## Screening crystals of three elements for a wanted energy of the first bright exciton

Goal: find, among 13 crystals of three elements, a crystal whose energy of the first bright exciton is 5.7 eV give or take 0.1 eV. Method: G0W0+BSE, code: VASP, one crystal per run. We did not relax the structures again here. They come from an earlier relaxation with HSE06. From earlier calculations we already know the refractive index at 589 nm with excitons of every candidate. Here they are:

```
candidate  structure  refractive index at 589 nm, with excitons
ScAgO2          R-3m                                      2.481
SiGeO4           I-4                                      1.569
NbInO4          P2/c                                      2.184
ScBN2            R3m                                      2.768
SiC2N4         Pn-3m                                      1.646
Zr3TiO8        I-42m                                      2.310
SiGeO4        P222_1                                      1.565
TiSiO4        P6_3mc                                      1.603
KNbO3           P4mm                                      2.413
TiSiO4         F-43m                                      1.538
Li2SnF6         P321                                      1.420
TiSi3O8         P3m1                                      1.538
SiPbO4         F-43m                                      1.575
```

To pick candidates we lean on earlier results for crystals of three elements: those with a higher refractive index at 589 nm with excitons mostly have a lower energy of the first bright exciton.

We start with NbInO4, which gives 4.8 eV.

The result is below the target. We move to a lower refractive index at 589 nm with excitons and pick SiC2N4 (1.646), which gives 5.2 eV.

Too low. The next candidate is TiSiO4 (F-43m), with a lower refractive index at 589 nm with excitons of 1.538, and it gives 5.7 eV.

The result lies within the tolerance, so this crystal is the one we wanted.